Target for this search: a minimum direct gap of 3.037 eV, within 0.100 eV, among 9 crystals that contain potassium. The candidates are calculated one by one with WC in Quantum ESPRESSO 7.5. The structures used here are those obtained from a relaxation with PBEsol. As a guide, the mean atomic mass of each candidate is tabulated below.

| candidate | mean atomic mass (u) |
|---|---|
| KTeCN (Pbcm) | 48.18 |
| KLaTi2O6 (Pmm2) | 36.97 |
| K4HgCS (R3m) | 57.29 |
| KTaO3 (cubic perovskite) | 53.61 |
| KSnF3 (cubic perovskite) | 42.96 |
| KTaO3 (Cmmm) | 53.61 |
| KAgCl2 (P4/mmm) | 54.47 |
| K2Ag2TeSe (P4mm) | 83.42 |
| KGaGeO4 (P6_3) | 35.06 |

In earlier work on crystals that contain potassium, crystals with a higher mean atomic mass have mostly shown a smaller minimum direct gap. The next candidate is chosen with this in mind.

The first calculation, for KSnF3, yielded 1.507 eV. The result falls short of the target. The next candidate is therefore KGaGeO4, whose mean atomic mass is lower at 35.06 u. Its result was 3.331 eV. The straight line through the two latest results met the target at a mean atomic mass of about 36.33 u, and KLaTi2O6, at 36.97 u, was the nearest candidate left. It gave 2.056 eV. The search ends here without a match. On the results so far and the rule that guided the search, the wanted crystal should have a mean atomic mass between 35.06 u and 36.97 u, yet none of the untried candidates falls in that range. The closest result was that of KGaGeO4, at 3.331 eV.